Goal: the biaxial strain in the (0001) plane at which the minimum direct gap of Cd4TeS3 (P3m1) reaches 0.767 eV, within 0.010 eV. Calculations use PBEsol0 in PySCF. Before these calculations, the geometries were relaxed with PBEsol. Calculations can be done for -3.6, -2.4, -1.2 and 0 % and for no other settings.

The first run is at 0 %. It gives 1.063 eV.

Run one was at an extreme setting. The value was above the target. Only one direction is left to search. -2.4 % was tried next. Result: 0.886 eV.

Drawing a straight line through the two latest runs points to about -4.0 %. So the next run is at -3.6 %, which gives 0.766 eV.

The target was 0.767 eV. This result is within the tolerance. No further runs are needed.